Among 15 crystals that contain nitrogen, one with a minimum direct gap of 3.939 eV (tolerance 0.100 eV) is wanted. Candidates are calculated singly with revPBE in SIESTA. Before these calculations, all structures had been relaxed with PBEsol. The candidates and their known mean atomic masses are listed here.

```
candidate    structure  mean atomic mass (u)
ScAlN2            C2/m                 24.99
Al7InN8           P3m1                 25.98
Sc2Al3Ga2N7         Cm                 29.17
YSc4In3N8           Pm                 45.33
Al5GaN6           P3m1                 24.06
Si4GePbN8        F-43m                 36.02
Y2Sc2InN5           Cm                 45.26
TiSi4GeN8        F-43m                 24.64
Zr3Si3N8            R3                 33.57
Si3Ge3N8            R3                 29.59
NaLiAsPN4          I-4                 23.98
ScAl4InN6           Cm                 29.31
ScInN2          P4/mmm                 46.95
Sc3Al2N5        I4/mmm                 25.89
AlB2N3              Cm                 15.10
```

Among crystals that contain nitrogen, a higher mean atomic mass has mostly gone with a smaller minimum direct gap in earlier results. The search uses this to pick candidates.

Starting with NaLiAsPN4, we obtain a minimum direct gap of 4.350 eV. Too high. The next candidate, Al7InN8, has a higher mean atomic mass of 25.98 u and gives 1.639 eV. A straight line through the last two results puts the target at a mean atomic mass of about 24.28 u. Of the remaining candidates, Al5GaN6 comes nearest (24.06 u) and gives 3.654 eV. No untried candidate has a mean atomic mass between 23.98 u and 24.06 u, which is where the results and the search rule place the wanted crystal. The search therefore stops after three runs. Of all results, the one for Al5GaN6 came closest, at 3.654 eV.